Using HSE06 in the unnamed plane-wave code, we go through 14 crystals that contain scandium one by one, looking for a formation energy of -1.3876 eV/atom within 0.1000 eV/atom.

The table below lists the mean atomic mass of each candidate, which is already known.

```
candidate   structure  mean atomic mass (u)
ScAgO2           R-3m                  46.2
Y7ScO12            Pm                  43.0
Sc4GaN5          R-3m                  32.0
Y3Sc2AlN6        C2/m                  39.0
LuScV2O8        I-4m2                  37.5
ScHfTaO6       P4_2nm                  55.6
Sc3N2            R-3m                  32.6
ScIn3N4         P-43m                  55.7
YScAg2S4         Cmm2                  59.7
ScAu7Pt          Imm2                 179.9
ScInSe2           R3m                  79.4
Sc2Ga2InN5       C2/m                  41.4
Y3ScO           Pm-3m                  65.5
Y3Sc2GaN6        C2/m                  42.5
```

Among crystals that contain scandium, a higher mean atomic mass has mostly gone with a higher formation energy in earlier results. We use that to guide the choice. We start with Sc3N2, which gives a formation energy of -1.6500 eV/atom. That is too low, so a crystal with a higher mean atomic mass is next: Y3Sc2GaN6, whose mean atomic mass is 42.5 u. It gives -1.5129 eV/atom. Drawing a straight line through the last two points, the target should sit at a mean atomic mass near 51.5 u. The closest remaining candidate is ScHfTaO6 at 55.6 u, which gives -3.4202 eV/atom. This time the rule of thumb did not hold: ScHfTaO6 took us further from the target. So the mean atomic mass is not all that matters here. The search goes on. To bring the value up, a crystal with a higher mean atomic mass is needed. ScInSe2, with a mean atomic mass of 79.4 u, gives -1.3400 eV/atom. With that, the crystal we were after is found, after four runs.